The aim is to find the biaxial strain in the (001) plane that brings the minimum direct gap of Al2GaInN4 (Cm) to 1.75 eV within 0.01 eV. We calculate this with PBE in Quantum ESPRESSO. We compute this quantity only at -1.6, -0.8, 0, +0.8 and +1.6 %.

Starting at 0 %, we obtain a value of 1.77 eV. A second run at −1.6 % gives 1.81 eV. It is needed because the first value is too high and one run does not show which way to move.

A straight line through the last two runs reaches the target at about +0.80 %. The nearest available setting, +0.8 %, gives 1.75 eV. The run at +0.8 % gives 1.75 eV and meets the target of 1.75 eV, after three runs in total.